### The density of MgTiB2O6 (R-3) as a function of biaxial strain in the (11-20) plane

We look for the biaxial strain in the (11-20) plane that brings the density of MgTiB2O6 (R-3) to 3.339 g/cm³, to within 0.008 g/cm³, calculating with SevenNet-0 in SevenNet. The settings available for the runs were -1.6, -0.8, 0, +0.8 and +1.6 %, and no others.

We start at 0 %, which gives 3.356 g/cm³. The value so far is too high. Since stretching a crystal usually lowers its density, the next setting should lie on the side that corrects this, so we try +0.8 %, which gives 3.317 g/cm³. The settings 0 % and +0.8 % are neighbours, and the target of 3.339 g/cm³ lies between their results, yet neither result falls within the tolerance. The closer of the two is 0 %, with 3.356 g/cm³. A straight line between the two results reaches 3.339 g/cm³ at about +0.35 %.